Among 8 crystals that contain aluminium, one with a Young's modulus of 63 GPa within 3 GPa is sought. Candidates are calculated one after another using SevenNet-0 in SevenNet.

Earlier calculations give the formation energy of each candidate, as listed in the following table.

\begin{tabular}{lrr}
\hline
candidate & structure & formation energy (eV/atom) \\
\hline
TaNbAl2Se8 & C2/m & -0.637 \\
LuAlGaInO6 & Cm & -2.448 \\
ScAlGa4In2O12 & P1 & -2.160 \\
Al2Se2S & Cm & -0.923 \\
Zr4AlGeC2 & P-6m2 & -0.752 \\
Al7As2P3N2 & Cm & -0.612 \\
Zn4AlInO7 & P6\_3/mmc & -1.796 \\
Mn2Al2SiGe & P4/nmm & -0.302 \\
\hline
\end{tabular}

Earlier calculations on crystals that contain aluminium indicate that formation energy and Young's modulus mostly move in opposite directions: a higher formation energy usually accompanies a lower Young's modulus. The candidates are chosen accordingly.

Zn4AlInO7 is taken first and gives 126 GPa. A result above the target calls for a crystal with a higher formation energy. The next candidate, Al7As2P3N2 (-0.612 eV/atom), gives 92 GPa. As the result exceeds the target, the next candidate has a higher formation energy. This is Mn2Al2SiGe, at -0.302 eV/atom, which gives 61 GPa. This crystal thus meets the target of 63 GPa within the tolerance and ends the search after three runs.